A chosen lattice parameter a sought among crystals with the half-Heusler structure

Calculations with PBE in VASP 6.6.1 were used to find, among 9 crystals with the half-Heusler structure, one whose lattice parameter a is 6.0364 Å, within 0.0300 Å. One candidate was calculated at a time.

The following table lists the mean atomic mass of each candidate, as already known:

| candidate | mean atomic mass (u) |
|---|---|
| NaLiS | 20.7 |
| ZnAlAu | 96.4 |
| CePdBi | 151.8 |
| KInSn | 90.9 |
| KLiO | 20.7 |
| KNaO | 26.0 |
| YPdGe | 89.3 |
| TiFeSn | 74.1 |
| LiMgBi | 80.1 |

Earlier results for crystals with the half-Heusler structure show that those with a higher mean atomic mass mostly have a larger lattice parameter a, and this was used to guide the choice of candidates. For YPdGe, the first candidate, the lattice parameter a came out as 6.4297 Å. The result exceeded the target, and TiFeSn, whose mean atomic mass was 74.1 u, was chosen for its lower mean atomic mass. It gave 6.0338 Å. This agrees with the target of 6.0364 Å within the tolerance, and the search was concluded with this crystal. In total, two runs were made.